We look for a crystal among 13 crystals that contain arsenic with a minimum direct gap of 0.687 eV. A result within 0.080 eV counts. Each candidate is calculated on its own with PBE+D3 in CP2K 2026.2.

For each candidate, the mean atomic mass is known in advance. The values are listed here.

| candidate | mean atomic mass (u) |
|---|---|
| Ga3AsP2 (P3m1) | 57.7 |
| Al4GaAs5 (Imm2) | 55.2 |
| Cd2As2O7 (C2/m) | 44.2 |
| BAsO4 (I-4) | 25.0 |
| AlBAsN (P-6m2) | 31.7 |
| In6AsP5 (P3m1) | 76.6 |
| Ga6AsP5 (P3m1) | 54.0 |
| MgSiAs2 (I-42d) | 50.6 |
| Mg3As2 (Pn-3m) | 44.6 |
| AlGa2SbAs2 (Cm) | 73.0 |
| Al2GaAs3 (P3m1) | 58.1 |
| Al6AsP5 (P3m1) | 32.6 |
| AsHO3 (R-3) | 24.8 |

The choice was guided by earlier results for crystals that contain arsenic. In that group, those with a higher mean atomic mass mostly have a smaller minimum direct gap.

The search begins with AsHO3. Its minimum direct gap is 2.289 eV. The value is too high, so the next crystal needs a higher mean atomic mass. We try Mg3As2 (44.6 u) and get 0.486 eV. From the last two results, a straight line suggests a mean atomic mass near 42.4 u. We take Cd2As2O7, whose mean atomic mass is 44.2 u. The result is 1.847 eV. At this point no candidate is left to try in the expected range. The search rule and the earlier results put the mean atomic mass of the wanted crystal between 44.2 u and 44.6 u. The closest we found was Mg3As2, at 0.486 eV. The search ends without a crystal that fits.